Finding the biaxial strain in the (001) plane that gives TiWO5 (Pmn2_1) the wanted band gap

The goal is a band gap of 0.41 eV for TiWO5 (Pmn2_1), with a tolerance of 0.04 eV, and the setting we vary is the biaxial strain in the (001) plane. Each run is a PBE calculation in CP2K. One thing to keep in mind: the structures were relaxed beforehand with a different method, r2SCAN. We can only run the calculation at a fixed set of settings, namely -2.4, -1.2, 0, +1.2 and +2.4 %.

At 0 %, the first calculation comes out at 0.86 eV. The result is too high. To find out which direction helps, we make a second run at +1.2 %, which comes out at 1.08 eV. A straight line through the last two results hits the target at roughly -2.5 %. The nearest setting to that is -2.4 %, which gives 0.40 eV. This result is within the tolerance, which ends the search.